At what strain along [001] under uniaxial stress does the volume per atom of ZrHfGe2O8 (I-4) come to 10.177 Å³, within a tolerance of 0.010 Å³? This is settled by calculations at the PBEsol level in Quantum ESPRESSO. Calculations are, however, available only at -4.5, -3, -1.5 and 0 %, so the answer must be drawn from these settings alone.

The calculation at 0 % returns 10.337 Å³. It is known that stretching a crystal usually gives it more volume. As the result obtained so far is too high, the search moves accordingly to -1.5 %, where the value is 10.257 Å³. A straight line through the last two runs reaches the target at about -3.0 %. The nearest available setting is -3 %, which gives 10.178 Å³. The result lies within the tolerance, so no further runs are needed.